A search among crystals that contain selenium for a given band gap: progress report

We are looking for a crystal among 15 crystals that contain selenium whose band gap is 0.623 eV, to within 0.080 eV. Each candidate is calculated with AM05 in VASP, one after the other. For each candidate, the formation energy is known from previous calculations, as listed below.

```
candidate    structure  formation energy (eV/atom)
Sn2Bi2Se5           Cm                      −0.376
AlGaIn2Se4          Pm                      −0.482
Zn3Te2Se          P3m1                      −0.476
LiInSeS     I2_12_12_1                      −0.868
Ge3SnSe4          C2/m                      −0.275
Ga2CdSe4           I-4                      −0.606
Al3InSe4         Pm-3m                      −0.351
Ge2SeS          P4/mmm                      −0.183
Pb7Se3S4          R-3m                      −0.520
Ga2GeSe          I-42d                      −0.271
Zn5Se2S3         I-4m2                      −0.713
TaNbSe8           P422                      −0.553
LiAlSe2          I-42d                      −1.039
Zn4Te2SeS           C2                      −0.519
InAgSeS            R3m                      −0.301
```

For crystals that contain selenium, previous results suggest that the formation energy and the band gap tend to move in opposite directions: a higher formation energy mostly means a smaller band gap. The search makes use of this.

The first candidate is Zn5Se2S3, and its band gap comes out as 1.696 eV. Since the value is too high, we picked Zn3Te2Se, which has a higher formation energy of −0.476 eV/atom. The result is 0.643 eV. That matches the target of 0.623 eV within the tolerance, and the search ends after two runs.